Calculations (LDA, VASP 6.6.1) are used to find at which share of Zr replaced by Pb the density of BaZrO3 (cubic perovskite) equals 6.419 g/cm³, to within 0.100 g/cm³. Calculations can be carried out at 0, 25, 50, 75 and 100 % and at no other settings.

The search begins at 100 %, which gives 8.474 g/cm³. Since the first run, at the outermost setting, came out too high, the search is confined to the settings on one side of it. The next run, at 75 %, gave 8.017 g/cm³. The last step went the right way but not far enough, so 50 % is tried next. It gives 7.499 g/cm³. Since the last step fell short, the setting is moved on to 0 %, which gives 6.375 g/cm³. The result lies within the tolerance of the target, so the search was ended after four runs.